To find a crystal among 14 crystals that contain oxygen with a Young's modulus of 202.5 GPa (within 7.0 GPa), I calculated candidates one at a time using SevenNet-l3i5 in SevenNet. For each candidate, the volume per atom is available from earlier calculations:

```
candidate   structure  volume per atom (Å³)
Ca4Zr4S7O5         P1                19.733
LaScTa2O8          P2                13.150
Zr2NbO6          Immm                11.202
LaYAl2O6       P2_1/c                13.470
TiNbO4        P-42_1m                11.545
TiO2           rutile                10.702
MgZnO2            R3m                12.332
Sr4NbSbO8        C2/m                16.189
RbLaZr2O6      P4/mmm                14.735
CaSc2TiO6          R3                12.165
Zn2CdSnO4        C2/m                13.076
Y4AsClO4         C2/m                18.222
MgHgO2           P3m1                15.268
VAl3O6            R-3                 9.245
```

To pick the next candidate, it helps that earlier results for crystals that contain oxygen show the Young's modulus mostly falling as the volume per atom rises: a larger volume per atom tends to mean a lower Young's modulus. First up is Ca4Zr4S7O5, which gives 69.2 GPa. Since the result is below the target, I picked RbLaZr2O6, with a smaller volume per atom of 14.735 Å³, and got 203.5 GPa. This crystal matches 202.5 GPa within tolerance, which ends the search.